Matching a set ionisation energy within a group of films with (100) faces that contain oxygen

We search 13 films with (100) faces that contain oxygen for an ionisation energy of 8.2 eV, within 0.2 eV. Each candidate needs its own calculation. These use HSE06 in the unnamed plane-wave code. For each candidate, the band gap is already known from previous calculations. The table collects them.

```
candidate          crystal structure    film  band gap (eV)
LaZnPO(100)                   P4/nmm   6.0 Å            1.3
Sr2ZnCu2S2O2(100)             I4/mmm   6.0 Å            1.6
SrO2(100)                       Cmcm  12.9 Å            3.9
Ba2Cu2O3(100)                   C2/m   6.5 Å            3.1
BiVO4(100)                  I4_1/amd   3.7 Å            4.7
ScHfTaO6(100)                 P4_2nm   7.2 Å            5.1
Sr2TiO4(100)                  I4/mmm   7.7 Å            3.7
Bi2SO2(100)                     Pnnm   5.7 Å            2.0
Pb3O4(100)                      Pbam  13.6 Å            2.3
ZnAlNO(100)                   Pca2_1  11.0 Å            3.0
Ca2SnO4(100)                    Pbam   8.6 Å            2.9
Ga2O3(100)                      Pbcn   7.4 Å            4.2
Ba2ZrO4(100)                  I4/mmm   4.2 Å            3.8
```

For films with (100) faces that contain oxygen, earlier results link two properties. A larger band gap mostly comes with a higher ionisation energy. We pick candidates with this in mind.

The first candidate is Ba2Cu2O3(100). Its ionisation energy comes out as 4.3 eV. We are below the target. Next is ScHfTaO6(100), with a larger band gap of 5.1 eV. Its result is 8.7 eV. A linear estimate from the last two results points to a band gap near 4.9 eV. The closest remaining candidate is BiVO4(100) (4.7 eV). The result is 8.2 eV. This crystal meets the tolerance. The search ends after three runs.